The task is to find the biaxial strain in the (001) plane at which FePt (P4/mmm) has an in-plane stress of 2.803 GPa, to within 0.600 GPa. The calculations use WC in GPAW. Only -1.6, -0.8, +0.8 and +1.6 % can be chosen as settings for a run.

The starting run at +1.6 % comes out at 4.811 GPa. So far the result is too high. We know that more stretching needs more tensile stress, and this tells us which side to move to. The next setting is -0.8 %, and it gives -3.033 GPa.

A linear estimate from the last two runs puts the target near +0.99 %. We run at +0.8 %, the closest available setting, and get 2.627 GPa. This is close enough to 2.803 GPa, so the search is complete after three runs.